The task is to pick, from 14 crystals of space group R-3, a crystal whose maximum zone-centre phonon frequency without LO shift is 845 cm⁻¹, give or take 30 cm⁻¹. Each candidate is calculated in turn with PBEsol, using VASP. Here are the candidates together with their volumes per atom, taken from earlier calculations.

| candidate | volume per atom (Å³) |
|---|---|
| LiPF6 | 11.05 |
| CaPbC2O6 | 13.33 |
| SnSiO3 | 13.47 |
| MgCdC2O6 | 10.30 |
| NaSbO3 | 13.16 |
| AlInSe3 | 22.82 |
| ScInBi2O6 | 14.28 |
| Li2MgC2O6 | 9.09 |
| Mg6TeSO12 | 10.36 |
| TeSeO6 | 10.63 |
| Y2ScAlO6 | 11.25 |
| MgPdF6 | 12.08 |
| AgPO3 | 10.48 |
| Li8PtO6 | 8.40 |

Among crystals of space group R-3, a larger volume per atom mostly goes together with a lower maximum zone-centre phonon frequency without LO shift, as earlier results show. This gives us a useful hint for choosing the next candidate.

Our first choice is NaSbO3, and the calculation gives 642 cm⁻¹.

Since the value is too low, a crystal with a smaller volume per atom is chosen next. This is LiPF6, with 11.05 Å³, and it gives 799 cm⁻¹.

The last two results define a straight line, and that line meets the target at a volume per atom of about 10.43 Å³. Of the remaining candidates, AgPO3, with 10.48 Å³, is the best match. It gives 864 cm⁻¹.

This lies close enough to 845 cm⁻¹, so the search ends with this crystal after three runs.